We seek, among 9 crystals of space group P4_2/m, a crystal whose maximum atomic spin moment is 3.05 μB to within 0.10 μB. Each candidate is calculated in turn using PBE+U in VASP.

Values of volume per atom for the candidates, known from earlier calculations, are given in the table.

| candidate | volume per atom (Å³) |
|---|---|
| Cs2V4O9 | 17.8 |
| K2Cr4O9 | 16.1 |
| K2Mn4O9 | 15.9 |
| Rb2Mn4O9 | 16.5 |
| Cs2Cr4O9 | 17.5 |
| FeOF | 11.3 |
| Rb2Cr4O9 | 16.7 |
| YFeF6 | 12.6 |
| Rb2V4O9 | 17.0 |

For crystals of space group P4_2/m, earlier results indicate that the maximum atomic spin moment is mostly smaller where the volume per atom is larger. The choice of candidates follows this trend.

For Rb2V4O9, the first candidate, the calculation gives 1.07 μB.

This is too low, so a crystal with a smaller volume per atom is tried next: YFeF6, whose volume per atom is 12.6 Å³. It gives 4.45 μB.

This result is too high. A crystal with a larger volume per atom is tried next. That is K2Mn4O9, with a volume per atom of 15.9 Å³. It gives 3.01 μB.

This is the required crystal. The search took three runs.